# Minimum direct gap of AlGaBN3 (Cm) as a function of pressure

Which pressure gives AlGaBN3 (Cm) a minimum direct gap of 2.262 eV, to within 0.020 eV? Calculations with rev-vdW-DF2 in Quantum ESPRESSO 7.5 are used to find out. Consider only 0, 4, 8 and 16 GPa, since runs at any other setting are not possible here.

At 0 GPa, the calculation yields 2.178 eV. The first value is too low, and it was obtained at an end of the range. Only one direction is left. Setting 4 GPa gives 2.251 eV. Since this agrees with the target 2.262 eV within the tolerance, the search stops here.